### A screen of crystals that contain lithium for a target density of states near the Fermi level

The question here is which of 10 crystals that contain lithium has a density of states near the Fermi level of 0.64 states/eV per atom to within 0.02 states/eV per atom. We calculate the density of states near the Fermi level candidate by candidate with RPBE, using VASP 6.6.1. Structural relaxation was carried out separately, with PBEsol, ahead of these calculations. The table below gives the mean atomic mass of each candidate, which is known beforehand.

```
candidate	structure	mean atomic mass (u)
Li4In2CoAu	R3m	64.2
Li3As	Cu3Au type	23.9
Li7Mg	P-6m2	9.1
LiPtRhBi	F-43m	128.5
Ca3Li3CdPb	R-3m	57.6
Li3Cu3AsP	P3m1	39.7
LiLaZn4Ge4	P4mm	69.8
Li4In2CoCu	R3m	47.5
LiIr	WC type	99.6
Li4ZnIn2Co	R3m	47.7
```

We are guided by earlier results for crystals that contain lithium, in which a higher mean atomic mass mostly came with a higher density of states near the Fermi level.

1. For Li4In2CoCu, the first candidate, we obtain 0.54 states/eV per atom.
2. The value lies below the target, so we move to Li4In2CoAu, whose higher mean atomic mass of 64.2 u should help. It gives 0.54 states/eV per atom.
3. To bring the result up, we pick a crystal with a higher mean atomic mass, namely LiLaZn4Ge4 (69.8 u), and obtain 0.19 states/eV per atom.
4. The rule of thumb fails for LiLaZn4Ge4, whose result moved away from the target. The mean atomic mass is clearly not all that counts, but we keep going. Being below the target, this calls for a candidate with a higher mean atomic mass. LiPtRhBi, at 128.5 u, gives 0.88 states/eV per atom.
5. Following a straight line through the previous two results, the target lies at a mean atomic mass of about 108.1 u. We therefore take LiIr, whose mean atomic mass of 99.6 u is closest among the rest, and obtain 0.64 states/eV per atom.

That result lies within the tolerance, which makes this crystal the one sought. The search took five runs in total.